### Finding the biaxial strain in the (001) plane at which ZrSi3O8 (P-4m2) reaches a target strain normal to the plane

In this exercise, we look for the biaxial strain in the (001) plane at which ZrSi3O8 (P-4m2) has a strain normal to the plane of −2.13 %, to within 0.40 %. The calculations use PET-OMAD-S+D3(BJ) in UPET. In this exercise, calculations are limited to -3, -1.5, +1.5 and +3 %.

At +3 %, the first calculation gives −4.28 %. The current value is too low. We know that a crystal that is stretched in a plane usually gets thinner across it. That points to +1.5 % as the next setting, and it gives −2.11 %. That is close enough to the target of −2.13 %, and we stop after two runs. By interpolation, the setting for exactly −2.13 % is about +1.51 %.